# Notes on biaxial strain in the (10-10) plane and the target volume per atom of Cd3SeS2 (P3m1)

Question: at which biaxial strain in the (10-10) plane does the volume per atom of Cd3SeS2 (P3m1) reach 25.37 Å³, within 0.03 Å³? Calculations with PET-OMAD-S in UPET are used to find out. The available settings are -3, -2, -1 and 0 %, and no others can be run.

Starting at 0 %, the calculation gives 25.84 Å³. So far the value is too high. Known from physics: stretching a crystal usually gives it more volume. Next run uses -1 % and gives 25.62 Å³. The last two runs, joined by a straight line, put the target near -2.1 %. Next is -2 %, the nearest available, with 25.39 Å³. Close enough to 25.37 Å³. Stopped after three runs.